**Target minimum direct gap of Nb2O5 (Pmmn): search over biaxial strain in the (010) plane**

The minimum direct gap of Nb2O5 (Pmmn) is to reach 2.645 eV, within 0.020 eV, by choice of the biaxial strain in the (010) plane. Runs use PBEsol in Quantum ESPRESSO 7.5. The available settings are limited to -3, -2, -1 and 0 %.

A first run at −1 % yields 2.757 eV. The result lies above the target, and a single run gives no direction. The run at −3 % gives 2.544 eV.

A straight line through the last two runs reaches the target at about −2.1 %. The nearest available setting, −2 %, gives 2.655 eV. This meets the target within the tolerance. The search ends after three runs.